Target minimum direct gap for Ga3InSeS3 (P3m1): scan of biaxial strain in the (0001) plane

At which biaxial strain in the (0001) plane does the minimum direct gap of Ga3InSeS3 (P3m1) reach 1.765 eV within 0.030 eV? Determined by calculations with r2SCAN+D3(BJ) in VASP 6.6.1. Structures were relaxed beforehand with PBE+D3(BJ). The available settings are limited to -0.8, 0, +0.8 and +1.6 %.

At 0 % the value is 1.563 eV. Too low, direction unknown from one run. Second run at -0.8 % gives 1.766 eV. The search is complete after two runs, as this result lies within tolerance. Interpolation between runs puts exactly 1.765 eV at about -0.796 %.